We seek the pressure that brings the minimum direct gap of AlAs (zinc blende) to 2.094 eV, within 0.020 eV, using PBE calculations in Quantum ESPRESSO. The admissible settings are 0, 1, 2 and 3 GPa, and no others.

The first run is at 0 GPa and gives 1.782 eV.

Since the first run already sat at an end of the range and came out too low, every remaining candidate lies on one side of it. Next: 1 GPa. Result: 1.894 eV.

Estimate (straight line, last two runs): 2.8 GPa. Available setting closest to it: 3 GPa, with 2.101 eV.

This is within the tolerance, and the search ends.